The density should be 9.90 g/cm³, within 0.20 g/cm³. Candidates: 8 crystals that contain tantalum, calculated in turn with PBE in VASP. Candidates with their known mean atomic mass:

| candidate | mean atomic mass (u) |
|---|---|
| Ta5Cu (F-43m) | 161.4 |
| TaSi3 (P4/mmm) | 66.3 |
| TaZn2B3 (P6/mmm) | 57.4 |
| TaSb (rock salt) | 151.4 |
| TaGe3 (Cu3Au type) | 99.7 |
| KTaO2 (P-4m2) | 63.0 |
| TaSi2 (P4/mmm) | 79.0 |
| Ta2SiOF2 (P4/mmm) | 74.0 |

In earlier results for crystals that contain tantalum, mean atomic mass and density mostly rise together: a higher mean atomic mass goes with a higher density. The next candidate is chosen on that basis.

1. Run 1, KTaO2: 5.29 g/cm³.
2. Too low, so a crystal with a higher mean atomic mass is next: TaSb (mean atomic mass 151.4 u). It gives 11.12 g/cm³.
3. Too high. TaSi2, whose mean atomic mass is 79.0 u, is lower in mean atomic mass and gives 7.20 g/cm³.
4. Below target. Next is TaGe3, with a higher mean atomic mass of 99.7 u: 9.42 g/cm³.

Outcome of the search: no match. By the guiding rule and the data, the wanted mean atomic mass lies between 99.7 u and 151.4 u, and no untried candidate has a value between these two. Runs made: four runs. Closest value: 9.42 g/cm³, for TaGe3.